Which biaxial strain in the (0001) plane gives Sc6InN7 (R-3m) a strain normal to the plane of -0.7 %, within 0.1 %? Runs with PBEsol in VASP settle it. Calculations are limited to the settings -3, -1.5, +1.5 and +3 %.

The run at -3 % comes first and returns 1.5 %. The current result is too high. Because a crystal that is stretched in a plane usually gets thinner across it, the step goes to +1.5 %. It gives -0.7 %. That meets the target -0.7 % within the tolerance. Search complete after two runs.